Setting the volume per atom of CoCu3 (Cmmm) through the choice of biaxial strain in the (001) plane

Using UPET with PET-OMat-S, we change the biaxial strain in the (001) plane for CoCu3 (Cmmm) until its volume per atom lies within 0.03 Å³ of 11.32 Å³. You can run the calculation at -1.5, 0, +1.5 and +3 %, but at no other setting.

The run at 0 % comes first and returns 11.55 Å³.

So far the result is too high, and stretching a crystal usually gives it more volume. The search therefore moves to -1.5 % and obtains 11.34 Å³. That meets the target 11.32 Å³ within the tolerance. Search complete after two runs.